At which shear strain between [010] and [001] does Al8Co3Ru5 (Pmmm) have a mean nearest-neighbour distance of 2.5156 Å, within 0.0010 Å? We answer this question with PET-OMat-S calculations in UPET 0.3.1. The calculations are possible at 0, +1.12, +2.25 and +3.38 % and at no other setting.

We begin with a run at 0 %, which gives 2.5420 Å. I start at one end of the range, and the result is too high. This leaves settings on one side only. With +1.12 %, the value becomes 2.5345 Å. We fit a straight line to the last two runs and find the target at roughly +3.9 %. Running at +3.38 %, the nearest available setting, gives 2.5158 Å. This lies within the tolerance of the target, so the search ends after three runs.